### Search for a target refractive index among crystals of space group Fd-3m

The refractive index of 8 crystals of space group Fd-3m is calculated one candidate at a time, with PBEsol in the unnamed plane-wave code, until one comes within 0.03 of 2.17. Earlier calculations give the following values of band gap for the candidates.

```
candidate	band gap (eV)
Lu2Zr2O7	2.20
TiO2	3.33
Y2Ti2O7	2.86
Lu2Hf2O7	2.48
ScInN2	1.63
Si3N4	3.29
GeO2	2.79
Ge3N4	2.12
```

For crystals of space group Fd-3m, a larger band gap has in earlier results usually been accompanied by a lower refractive index. The next candidate was selected accordingly.

The first calculation, for ScInN2, yields a refractive index of 3.03. Since the result is too high, GeO2 is chosen next for its larger band gap of 2.79 eV. Its calculated value is 1.55. From the last two results, a linear estimate gives a band gap of roughly 2.30 eV. The nearest remaining candidate, Lu2Zr2O7, has 2.20 eV and gives 2.22. To lower the result, a candidate with a larger band gap is selected: Lu2Hf2O7 (2.48 eV), giving 2.17. This crystal is therefore the one sought.